## Finding the pressure that gives AlSb (zinc blende) a chosen mean nearest-neighbour distance

Calculations with PBE in GPAW 26.7.0 are used to find the pressure at which the mean nearest-neighbour distance of AlSb (zinc blende) comes to 2.633 Å, within 0.005 Å. Only the settings 0, 2, 4 and 8 GPa are available for runs.

A first run is made at 0 GPa. It gives 2.693 Å.

It is known that pressure usually brings the atoms closer together. As the value obtained so far is too high, the search moves to 4 GPa, and the result there is 2.632 Å.

Since this falls within the tolerance, the search is complete after two runs.

Interpolated between the runs, the setting that gives exactly 2.633 Å is close to 3.93 GPa.